**Pressure required for a target lattice parameter b in Ga2InP3 (Imm2)**

The pressure at which the lattice parameter b of Ga2InP3 (Imm2) reaches 11.746 Å, within 0.020 Å, is sought by calculations with LDA in CP2K. Only the settings 0, 2, 4 and 8 GPa are available for runs.

A value of 11.449 Å results from the initial run at 8 GPa. The value obtained so far is too low. Since pressure usually shortens the lattice parameters, 4 GPa was run next, and 11.590 Å was obtained.

A linear estimate from the last two runs places the target at about -0.4 GPa. The run is made at 0 GPa, the nearest available setting, and gives 11.759 Å. This is within the tolerance, and the search ends after three runs.

The table below lists every run described above, in the order performed.

```
pressure (GPa)   b (Å)
8               11.449
4               11.590
0               11.759
```